**Selecting a crystal with a target defect formation energy from selenium vacancies**

Calculations with r2SCAN+D3(BJ) in the unnamed code are used to search 17 selenium vacancies for one whose defect formation energy comes to 3.982 eV, allowing a deviation of 0.100 eV, with one candidate calculated at a time.

The maximum shift of a host atom of each candidate, known from earlier calculations, is listed in the following table.

```
candidate,crystal structure,defect,max. shift of a host atom (Å)
Hf3Se5S,Cm,"Se vacancy (site 1 of 5), cell of 26 atoms",0.30
Nb2SeS3,P3m1,"Se vacancy (site 2 of 2), cell of 35 atoms",0.60
Hf5Te3Se7,P3m1,"Se vacancy (site 7 of 7), cell of 59 atoms",0.05
Hf4TiSe8S2,P3m1,"Se vacancy (site 3 of 8), cell of 44 atoms",0.32
Zr2Hf3Se7S3,P3m1,"Se vacancy (site 2 of 7), cell of 44 atoms",0.33
Hf3SnSe8,P-3m1,"Se vacancy (next to 3 Hf), cell of 35 atoms",0.40
Sb2Se3,Pnma,"Se vacancy (2-fold site), cell of 39 atoms",0.18
Bi3Se4,R-3m,"Se vacancy (6-fold site), cell of 27 atoms",2.46
Mo4TeSe4S3,Pm,"Se vacancy (site 1 of 4), cell of 23 atoms",0.10
W2Te3Se,Pm,"Se vacancy (site 1 of 2), cell of 23 atoms",0.14
Hf4TiSe10,P-3m1,"Se vacancy (site 4 of 5), cell of 59 atoms",0.33
Ti2SeS3,P3m1,"Se vacancy, cell of 23 atoms",0.14
WSeS,Pm,"Se vacancy (site 2 of 4), cell of 23 atoms",0.08
TaNb3Se8,P2/m,"Se vacancy (site 4 of 4), cell of 23 atoms",0.40
MoSeS,P-6m2,"Se vacancy, cell of 23 atoms",0.06
Sb6Te4Se4S,Cm,"Se vacancy (3-fold site), cell of 29 atoms",0.60
TaSn2Se4S2,P3m1,"Se vacancy (site 2 of 4), cell of 35 atoms",0.66
```

Earlier results for selenium vacancies show that those with a larger maximum shift of a host atom mostly have a lower defect formation energy, and this trend guides the choice of candidates.

The search opens with the Se vacancy in TaNb3Se8, for which the defect formation energy comes to 2.957 eV.

Since this is too low, a crystal with a smaller maximum shift of a host atom is taken next: the Se vacancy in Hf5Te3Se7, with a maximum shift of a host atom of 0.05 Å, which gives 4.370 eV.

Since this is too high, a crystal with a larger maximum shift of a host atom is taken next: the Se vacancy in Hf3Se5S, with a maximum shift of a host atom of 0.30 Å, which gives 4.012 eV.

This crystal thus meets the target of 3.982 eV, which concludes the search.